We look for a mean nearest-neighbour distance of 1.92 Å, within 0.03 Å, among 10 crystals of space group P-4m2. One crystal is calculated at a time. The method is PBE+D3(BJ), and the program is CP2K. For every candidate, the mean atomic mass is already available. The list follows.

<table>
<tr><th>candidate</th><th>mean atomic mass (u)</th></tr>
<tr><td>MgHgS2</td><td>72.3</td></tr>
<tr><td>GaAlN2</td><td>31.2</td></tr>
<tr><td>GaAl3N4</td><td>25.8</td></tr>
<tr><td>AlInB2Sb4</td><td>81.3</td></tr>
<tr><td>GaInAs2</td><td>83.6</td></tr>
<tr><td>CdSnAs2</td><td>95.2</td></tr>
<tr><td>AlGa2InAs4</td><td>72.6</td></tr>
<tr><td>AlBN2</td><td>16.5</td></tr>
<tr><td>ZnPbTe2</td><td>131.9</td></tr>
<tr><td>GaInSb2</td><td>107.0</td></tr>
</table>

Earlier results for crystals of space group P-4m2 show a trend. Those with a higher mean atomic mass mostly have a larger mean nearest-neighbour distance. This trend guides the choice of candidates.

The search starts with AlInB2Sb4. The result is 2.45 Å. This is too high. So a crystal with a lower mean atomic mass is next: GaAlN2, with 31.2 u. It gives 1.91 Å. This matches the target of 1.92 Å within the tolerance. The search ends with this crystal.